Calculations with PBE in VASP were used to establish at which biaxial strain in the (010) plane the density of HfTi3O8 (Cmmm) comes to 5.31 g/cm³, with a tolerance of 0.02 g/cm³. The runs are restricted to the settings 0, +1.5, +3 and +4.5 %.

The search was started at +4.5 %, where a value of 5.17 g/cm³ was obtained.

As the result is too low and stretching a crystal usually lowers its density, the search was moved accordingly. With +3 %, 5.30 g/cm³ was obtained.

The target of 5.31 g/cm³ is thereby met within the tolerance, and the search was stopped.